### Which of the crystals that contain cadmium has the wanted bulk modulus

The aim is to identify, among 10 crystals that contain cadmium, a crystal with a bulk modulus of 66.9 GPa within 0.9 GPa, calculating the bulk modulus of one candidate after another with PBEsol in VASP.

Values of the formation energy from earlier calculations are available for all candidates and are shown below.

| candidate | structure | formation energy (eV/atom) |
|---|---|---|
| Be3CdTe3Se | Pmm2 | -0.400 |
| CdTe | P3_121 | -0.297 |
| BeCd2SeS2 | Imm2 | -0.697 |
| Cd3HgS4 | Cm | -0.507 |
| ZnCdHg2Te4 | I-42m | -0.260 |
| ZnCd3Te2Se2 | P3m1 | -0.458 |
| Cd2HgTe2Se | I-4m2 | -0.344 |
| Mg2ZnCdS3O | Pm | -1.261 |
| Zn2CdHgTe4 | P-42m | -0.319 |
| Be2Cd3Se4S | I-4m2 | -0.606 |

Earlier results for crystals that contain cadmium point to a tendency for the bulk modulus to be lower when the formation energy is higher, and the search makes use of this.

The search opens with Cd3HgS4, for which the result is 61.1 GPa. The value is too low, which points to a lower formation energy. The next choice, BeCd2SeS2 at -0.697 eV/atom, yields 66.4 GPa. With this the result falls inside the tolerance, which identifies the crystal that was looked for.